The task is to find the biaxial strain in the (0001) plane at which the volume per atom of Si3SnC4 (P3m1) reaches 12.12 Å³, within 0.03 Å³. Calculations with PBE in ABINIT 10.8.3 answer this. Calculations are available only at 0, +1, +2 and +3 %.

The starting point is 0 %. There the value is 11.90 Å³.

A result that is too low calls for a change of setting. The change is chosen because stretching a crystal usually gives it more volume. +1 % is taken next. It yields 12.11 Å³.

The tolerance is met. The search took two runs in total.